This search goes through 10 crystals with the spinel structure one at a time, calculating the maximum atomic spin moment with PBE+U in VASP, until one reaches 6.74 μB within 0.20 μB. The volume per atom of each candidate is already known from earlier calculations:

| candidate | volume per atom (Å³) |
|---|---|
| MnTl2O4 | 15.1 |
| GeNi2O4 | 10.3 |
| CaGd2O4 | 16.8 |
| Fe2CoO4 | 11.0 |
| Al2CuO4 | 9.7 |
| Ni2HgO4 | 11.8 |
| Cr2AuO4 | 12.0 |
| Cr2AgO4 | 11.9 |
| MgFe2O4 | 11.1 |
| EuY2O4 | 16.9 |

Among earlier results for crystals with the spinel structure, those with a larger volume per atom mostly have a larger maximum atomic spin moment, which guides the choice here. The search starts with GeNi2O4, giving 1.78 μB. Below the target, hence a larger volume per atom: CaGd2O4, with 16.8 Å³, gives 6.84 μB. This meets the target of 6.74 μB, so it is the crystal in question.